## Looking through crystals that contain manganese for the right volume per atom

Among 10 crystals that contain manganese, I looked for one with a volume per atom of 19.40 Å³, within 0.60 Å³, calculating one at a time with PBE in VASP 6.6.1.

The table gives the mean atomic mass, known beforehand, for each candidate.

<table>
<tr><th>candidate</th><th>structure</th><th>mean atomic mass (u)</th></tr>
<tr><td>MgMnNi4Sn2</td><td>P4/mmm</td><td>69</td></tr>
<tr><td>Mn21Ge2C6</td><td>Fm-3m</td><td>47</td></tr>
<tr><td>Nd3Mn9Ge2Sn3</td><td>Amm2</td><td>84</td></tr>
<tr><td>MnCuSb</td><td>I-4m2</td><td>80</td></tr>
<tr><td>BaCa2MnAs3</td><td>Pnma</td><td>71</td></tr>
<tr><td>Dy2Mn12P7</td><td>P-6</td><td>57</td></tr>
<tr><td>MnZnSe2</td><td>P3m1</td><td>70</td></tr>
<tr><td>MgMn2NiB2</td><td>P6_422</td><td>36</td></tr>
<tr><td>Tm2MnSeS3</td><td>Cmc2_1</td><td>81</td></tr>
<tr><td>MnPd2Ru</td><td>Pmmm</td><td>92</td></tr>
</table>

Among crystals that contain manganese, a higher mean atomic mass has mostly gone with a larger volume per atom in earlier results. That steered which candidate I picked next.

First up was MgMnNi4Sn2, with a result of 14.31 Å³. The value was below the target. Going to a higher mean atomic mass meant Nd3Mn9Ge2Sn3, at 84 u, which gave 19.08 Å³. That matches the target of 19.40 Å³, so the search among the crystals ended here after two runs.